### Matching a given band gap among crystals of two elements

Calculations with PBE+D3(BJ) in Quantum ESPRESSO are used to identify, among 15 crystals of two elements, a crystal with a band gap of 0.98 eV, within 0.20 eV. Candidates are taken one at a time. The structures used here had been relaxed previously with a separate method, PBEsol.

The candidates and their known mean atomic mass are listed below.

| candidate | structure | mean atomic mass (u) |
|---|---|---|
| LiAu2 | Cmmm | 133.63 |
| CaBi2 | Cmcm | 152.68 |
| Li3N | P6/mmm | 8.71 |
| SiO2 | Pbcn | 20.03 |
| GeO2 | P6_422 | 34.88 |
| LaAu2 | Imma | 177.62 |
| ZnS | P6_3mc | 48.72 |
| MgTe | wurtzite | 75.95 |
| Si3N4 | P6_3/m | 20.04 |
| In3Sn2 | Fmmm | 116.38 |
| LaAl6 | P4/nbm | 42.97 |
| InAs | rock salt | 94.87 |
| Cs2O | R-3m | 93.94 |
| SiO2 | P6_422 | 20.03 |
| BeCd2 | C2/c | 77.94 |

Earlier results for crystals of two elements show that a higher mean atomic mass mostly goes with a smaller band gap. This tendency guided the choice of candidates. For the first candidate, GeO2, the band gap comes out as 3.29 eV. This result is too high, so a crystal with a higher mean atomic mass is taken next: Cs2O, with 93.94 u. It gives 1.00 eV. As the result lies within the tolerance, the search ended with this crystal.